We seek the pressure at which Pt (fcc) has an elastic constant C12 of 296 GPa, to within 2 GPa, and determine it with PET-OMAD-S calculations in UPET 0.3.1. We are restricted to the settings 0, 2.5, 5 and 10 GPa, since these are the only ones for which calculations can be run.

A first calculation at 0 GPa yields 247 GPa. Because the opening run used a setting at the end of the range and fell short, every remaining candidate lies on a single side of it. We take 5 GPa next and obtain 274 GPa. A straight line through the last two points meets the target at about 9.1 GPa. The nearest available setting, 10 GPa, yields 295 GPa. That is within the tolerance. The answer is 10 GPa, with a value of 295 GPa, found after three runs.